Sought: the pressure that gives SiC (R3m) a volume per atom of 10.50 Å³ ± 0.01 Å³. Method: SevenNet-l3i5. Program: SevenNet. Calculations are available only at 0, 1.5, 3 and 6 GPa.

Starting at 3 GPa, the value obtained is 10.35 Å³.

It is known that pressure lowers the volume per atom. As the value so far is too low, the search continued with 0 GPa. The result was 10.50 Å³.

This meets the target within the tolerance. No further runs were made.